# Searching crystals of two elements for a target transverse speed of sound

Among 13 crystals of two elements, we searched for one with a transverse speed of sound of 3.33 km/s, within 0.10 km/s, calculating the transverse speed of sound with optB88-vdW in SIESTA 5.4.2 for one candidate at a time. The following table contains the mean atomic mass of all candidates, which was known in advance.

| candidate | mean atomic mass (u) |
|---|---|
| ZrO2 (P4_2/nmc) | 41.1 |
| ZrN (rock salt) | 52.6 |
| HgTe (zinc blende) | 164.1 |
| TiPt3 (Cu3Au type) | 158.3 |
| Al3Rh (Cu3Au type) | 46.0 |
| ZnSe (R3m) | 72.2 |
| HgF2 (fluorite) | 79.5 |
| CdS (rock salt) | 72.2 |
| SiO2 (P4_2/mnm) | 20.0 |
| InF3 (R-3c) | 43.0 |
| CdS (wurtzite) | 72.2 |
| ScS (rock salt) | 38.5 |
| SrO (zinc blende) | 51.8 |

Previous results on crystals of two elements showed the mean atomic mass and the transverse speed of sound mostly moving in opposite directions, those with a higher mean atomic mass having a lower transverse speed of sound. This guided the search. The calculation for ScS, the first candidate, yielded 4.01 km/s. To lower the result, we selected SrO, whose mean atomic mass of 51.8 u was higher, and obtained 1.75 km/s. A linear estimate based on the last two results gave a mean atomic mass of about 42.5 u. The candidate InF3, with 43.0 u, was closest and resulted in 2.11 km/s. As the result was too low, ZrO2 followed, with a lower mean atomic mass of 41.1 u. It gave 3.19 km/s. The search terminated after four runs without identifying the wanted crystal. Its mean atomic mass was constrained by the results and the guiding rule to lie between 38.5 u and 41.1 u, yet the untried candidates all lay outside this range. The result closest to it was 3.19 km/s, obtained for ZrO2.